Y3CF5 (P-62m): which pressure gave the minimum direct gap we were after

What we set out to find was the pressure that brought the minimum direct gap of Y3CF5 (P-62m) to 2.546 eV within 0.020 eV, using GLLB-SC calculations in GPAW. We did not relax the structures in these runs. That had been done beforehand with r2SCAN. Only the settings 0, 2, 4 and 6 GPa are admissible for the calculations.

At 0 GPa, the starting point, the calculation gave 2.798 eV. That first run, at the outermost setting, gave a value that was too high. Nothing lay past it, so we went the other way to 4 GPa, and the result was 2.545 eV. This result was close enough to the target of 2.546 eV, and the search ended after two runs.